HfTi3Si4 (Pm): setting the density of states near the Fermi level by share of Si replaced by Al

We look for the share of Si replaced by Al that brings the density of states near the Fermi level of HfTi3Si4 (Pm) to 0.401 states/eV per atom (tolerance 0.006 states/eV per atom), calculating with PBEsol in VASP. Runs are restricted to 0, 6.25, 12.5 and 25 %, and no other settings can be requested.

At 0 %, the calculation gives 0.381 states/eV per atom. 6.25 % is tried next and gives 0.403 states/eV per atom. It was the only direction left, because the first run used an extreme setting and its value was too low. The result lies within the tolerance, and the search ends after two runs.